A target mean nearest-neighbour distance among crystals of space group Ama2 that contain tungsten

The goal is a mean nearest-neighbour distance of 2.596 Å, with a tolerance of 0.001 Å, among 9 crystals of space group Ama2 that contain tungsten. We work through them one by one with r2SCAN calculations in VASP. The mean atomic mass of every candidate is known in advance, so here it is.

| candidate | mean atomic mass (u) |
|---|---|
| TaW | 182 |
| TiW3 | 150 |
| TaW2Mo | 161 |
| Ta2PtW | 185 |
| NbW3 | 161 |
| TaW3 | 183 |
| AlWMo2 | 101 |
| W3Mo | 162 |
| WMo | 140 |

The choice is guided by earlier results for crystals of space group Ama2 that contain tungsten, in which a higher mean atomic mass mostly came with a larger mean nearest-neighbour distance.

The first candidate is NbW3, which gives 2.621 Å. The result is above the target, so we pick a crystal with a lower mean atomic mass, namely TiW3 at 150 u, and get 2.596 Å. That meets the target of 2.596 Å within the tolerance, so this crystal is the answer. The search took two runs.